## BaLiAs (P-6m2): control of the mean nearest-neighbour distance by variation of the biaxial strain in the (0001) plane

For BaLiAs (P-6m2), the biaxial strain in the (0001) plane is sought at which a mean nearest-neighbour distance of 2.87 Å is obtained, with a tolerance of 0.01 Å. All runs were carried out with PBEsol in Quantum ESPRESSO. The settings accessible to the calculations are restricted to -2.4, -1.2, 0, +1.2 and +2.4 %.

The search is started at -1.2 %, which yields 2.85 Å. It is known that stretching a crystal usually moves its atoms apart. With the value so far too low, +1.2 % was therefore calculated next, giving 2.90 Å. The last two runs define a straight line that meets the target near -0.2 %. The closest setting that can be used is 0 %, which gives 2.87 Å. Since the deviation from 2.87 Å is within the tolerance, this setting was accepted and the search was terminated after three runs.